**Solving for pressure at a prescribed lattice parameter a of Ti3Bi4O12 (I4/mmm)**

We seek the pressure that brings the lattice parameter a of Ti3Bi4O12 (I4/mmm) to 3.7652 Å, within 0.0020 Å, using PBEsol calculations in VASP. Restriction: the setting is limited to 0, 2.5, 5 and 7.5 GPa.

Run 1 (0 GPa): 3.8007 Å. The value so far is too high. Since pressure usually shortens the lattice parameters, the next setting is 2.5 GPa, on the side this indicates. It gives 3.7876 Å.

By a straight line through the last two points, the target lies at about 6.8 GPa. Next run at 7.5 GPa, the nearest possible setting, gives 3.7644 Å. This is close enough to the target, and the search ends here after three runs.